### Selecting from single layers that contain selenium by electron affinity

Question: which of 8 single layers that contain selenium has an electron affinity of 4.587 eV, within 0.070 eV? The electron affinity is calculated for one candidate at a time with WC in Quantum ESPRESSO 7.5. Structures: relaxed with PBEsol before these calculations. Band gap of each candidate, from earlier calculations:

```
candidate  band gap (eV)
Pt3Se4S2           1.458
MnBiSbSe4          0.324
SnPbSeS            1.028
Pt3SnSe8           0.979
Ge2SeS             1.019
ZrSeS              0.556
Pt3Te2Se4          1.096
HfSeS              0.660
```

Guide for the search: in single layers that contain selenium, earlier results pair a larger band gap mostly with a smaller electron affinity.

Starting with HfSeS, the electron affinity comes out as 5.041 eV.

Since the value is above the target, Ge2SeS follows, with its larger band gap of 1.019 eV. It gives 3.381 eV.

Since the value is below the target, Pt3SnSe8 follows, with its smaller band gap of 0.979 eV. It gives 4.546 eV.

The target was 4.587 eV, and this crystal meets it. Search stopped after three runs.